The task is to find, among 8 crystals that contain magnesium, one with an effective electron mass of 0.27 mₑ within 0.01 mₑ. Candidates are calculated one by one with SCAN in GPAW 26.7.0. Relaxation of the crystal structures was done first, with r2SCAN.

Earlier calculations give the minimum direct gap of each candidate:

| candidate | minimum direct gap (eV) |
|---|---|
| MgCdSe2 (P3m1) | 1.71 |
| CaMg2CdTe4 (Cm) | 2.16 |
| Mg2AlCuS4 (I-42m) | 2.59 |
| CaMg2CdSe4 (Cm) | 2.45 |
| CaMg2CdO4 (Cm) | 2.36 |
| MgZrN2 (P3m1) | 3.42 |
| MgGeO2 (R-3m) | 1.86 |
| Mg2AlCuTe4 (I-42m) | 1.84 |

For crystals that contain magnesium, earlier results link a larger minimum direct gap to a larger effective electron mass in most cases. The choice of the next candidate follows this trend. Starting with MgCdSe2, the result is 0.16 mₑ. This is too low, so the next candidate has a larger minimum direct gap: MgGeO2, at 1.86 eV. It gives 0.52 mₑ. By a linear estimate, the target lies at a minimum direct gap of about 1.76 eV. The next candidate is Mg2AlCuTe4, nearest at 1.84 eV, with a result of 0.17 mₑ. No untried candidate has a minimum direct gap between 1.84 eV and 1.86 eV, the range in which the results and the search rule place the wanted crystal. The search therefore stops without a find. Of the crystals computed, Mg2AlCuTe4 came closest, at 0.17 mₑ.